## Al3Cu4Ag3 (P3m1): finding the biaxial strain in the (0001) plane that gives a chosen mean nearest-neighbour distance

Goal: find the biaxial strain in the (0001) plane at which Al3Cu4Ag3 (P3m1) has a mean nearest-neighbour distance of 2.618 Å (±0.001 Å). All runs used PET-MAD-S 1.6 in UPET 0.3.1. Runs are only available at 0, +1.5, +3 and +4.5 %.

I started at 0 % and got 2.627 Å. The value from the first run, at the edge of the available settings, is too high. That leaves one direction only, and +1.5 % gives 2.625 Å. Right direction, but not far enough, so next is +4.5 %: 2.610 Å. The last two runs, joined by a straight line, put the target near +2.9 %. The closest available, +3 %, gives 2.618 Å. That is within the tolerance, so the search stops here.